The target is a lattice parameter a of 4.017 Å for TiCo4Ge (P-6m2), within 0.005 Å, and the setting to be found is the pressure. All runs use PBE in the unnamed plane-wave code. The available settings are limited to 0, 5, 10 and 20 GPa, and no runs are possible between or beyond them.

Starting at 0 GPa, the calculation gives 4.049 Å. So far the result is too high. It is known that pressure usually shortens the lattice parameters, and this points to 10 GPa as the next setting. That run gives 3.988 Å.

The straight line through the last two points crosses the target at about 5.2 GPa. Running at 5 GPa, the closest available setting, gives 4.015 Å. With 4.015 Å at 5 GPa, the target of 4.017 Å is met after three runs.